## Finding the share of Al replaced by Ga at which Al5InAs5P (Cm) reaches a target band gap

At which share of Al replaced by Ga the band gap of Al5InAs5P (Cm) comes to 0.717 eV, within 0.050 eV, is settled here by calculations with TPSS in VASP 6.6.1. All calculations start from structures relaxed earlier with r2SCAN. Within this work, runs are possible at 0, 40, 60, 80 and 100 % and at no other settings.

The first run, at 100 %, gives 0.554 eV.

Because the opening run already used the outermost setting and came out too low, the search could move in one direction only. The next run used 80 %, with the result 0.700 eV.

With this value inside the tolerance, the search is complete after two runs.